Calculations with PBEsol, run in VASP 6.6.1, were set up to find the pressure at which the density of BaMnSbF (P4/nmm) reached 6.40 g/cm³, give or take 0.03 g/cm³. Only a fixed set of settings was available for the simulations: 0, 1.5, 3 and 4.5 GPa.

The initial run was made at 0 GPa and gave 6.02 g/cm³.

The value so far was too low. Since pressure raises the density, the next run used 3 GPa, which gave 6.40 g/cm³. That was close enough to 6.40 g/cm³, and the search ended after two runs.